Worked exercise: using PBEsol in VASP 6.6.1, determine the pressure for which the lattice parameter a of Al2Au (antifluorite) equals 5.955 Å to within 0.005 Å. Only the settings 0, 1.5, 3 and 6 GPa can be computed. Intermediate values are not available.

Starting at 0 GPa, the result is 6.001 Å.

Our value is too high at this stage. Since pressure usually shortens the lattice parameters, the next setting to try is 1.5 GPa, and it gives 5.976 Å.

Drawing a straight line through the two most recent results, we expect the target near 2.8 GPa. We therefore run at 3 GPa, the closest setting to hand, and obtain 5.952 Å.

We are within the tolerance, so the search is complete.